The biaxial strain in the (001) plane at which Al2GaIn5N8 (Cm) reaches the volume per atom I was after

For Al2GaIn5N8 (Cm), I searched for the biaxial strain in the (001) plane that sets its volume per atom to 13.489 Å³, within 0.020 Å³, using CHGNet 0.3.0 in the chgnet package. Only the following settings could be computed: -3.6, -2.4, -1.2 and 0 %.

My first run, at 0 %, gives 13.940 Å³.

So far the value was too high. It is well established that stretching a crystal usually gives it more volume, so the next setting to try was -2.4 %, and it gave 13.625 Å³.

By a straight line through the last two points, the target should lie around -3.4 %. At -3.6 %, the nearest setting, the result is 13.479 Å³.

Since this is within the tolerance, there was no need for another run.

For completeness, here are all the runs described above, in the order I made them.

```
strain (%)  volume per atom (Å³)
0                         13.940
-2.4                      13.625
-3.6                      13.479
```